Notes on strain along [111] under uniaxial stress and the target density of C (diamond)

Target: a density of 3.50 g/cm³ for C (diamond), within 0.01 g/cm³. To get there, the strain along [111] under uniaxial stress is changed and each run is calculated in ABINIT with PBEsol. The available settings are -2.4, -1.2, 0, +1.2 and +2.4 %, and no others can be run.

At 0 % the result is 3.54 g/cm³. So far the value is too high. Known from physics: stretching a crystal usually lowers its density. Next run uses +2.4 % and gives 3.47 g/cm³. The last two runs, joined by a straight line, put the target near +1.4 %. Next is +1.2 %, the nearest available, with 3.50 g/cm³. Close enough to 3.50 g/cm³. Stopped after three runs.